**Progress report: biaxial strain in the (001) plane and the maximum zone-centre phonon frequency without LO shift of CdS (rock salt)**

The question for CdS (rock salt) is at which biaxial strain in the (001) plane its maximum zone-centre phonon frequency without LO shift reaches 192.0 cm⁻¹, within 3.0 cm⁻¹. I am answering it with PBEsol calculations in SIESTA 5.4.2. I can only run calculations at the following settings: 0, +1.5, +3 and +4.5 %.

At 0 % I get 151.4 cm⁻¹. First run: extreme setting, value too low. Remaining settings lie on one side. Run at +3 % gives 193.7 cm⁻¹. That is close enough to the target of 192.0 cm⁻¹, and the search ends here.